We searched for the strain along [0001] under uniaxial stress that gave HfB2 (P6/mmm) a transverse strain of −0.301 %, within 0.060 %. The calculations used PBE in Quantum ESPRESSO. The available settings were -3, -1.5, +1.5 and +3 %. No others could be used.

The first run was at +3 %. It gave −0.512 %. We had a value that was too low. The physics was clear: a crystal that is stretched in one direction usually shrinks across it. So −1.5 % came next. Its result was 0.291 %. A linear estimate put the target at about +1.8 %. The next run used +1.5 %, the nearest setting. Result: −0.269 %. This lay within the tolerance of the target, so we stopped.